# Screening crystals that contain lead for a target formation energy

This search covers 11 crystals that contain lead, and the aim is a formation energy of -1.2146 eV/atom within 0.1000 eV/atom. Candidates are calculated one by one with LDA in Quantum ESPRESSO 7.5.

The following table gives the mean atomic mass of each candidate, which is already known.

| candidate | structure | mean atomic mass (u) |
|---|---|---|
| Cd2PbO4 | spinel | 71 |
| CsLiPb2Cl6 | P4/mmm | 77 |
| PbC | R-3m | 110 |
| PbO2 | rutile | 80 |
| Y6AlPbC2 | P4/mmm | 79 |
| CdPb2S3 | P-3m1 | 104 |
| TaPb2BiO6 | Fm-3m | 90 |
| ScNbPb2O6 | Pmm2 | 65 |
| BaZr2PbO6 | Cm | 62 |
| SiPbF6 | R-3 | 44 |
| Pd3PbSe4 | Pmmm | 105 |

The choice draws on earlier results for crystals that contain lead: those with a higher mean atomic mass mostly show a higher formation energy.

A first calculation, for SiPbF6, yields a formation energy of -3.1753 eV/atom. Since the result is below the target, the next candidate has a higher mean atomic mass. The choice is CsLiPb2Cl6 (77 u), which gives -1.4163 eV/atom. A straight line through the last two results puts the target at a mean atomic mass of about 81 u. Of those left, PbO2 comes nearest (80 u), and it gives -1.1531 eV/atom. This crystal is the one the search was looking for, found after three runs.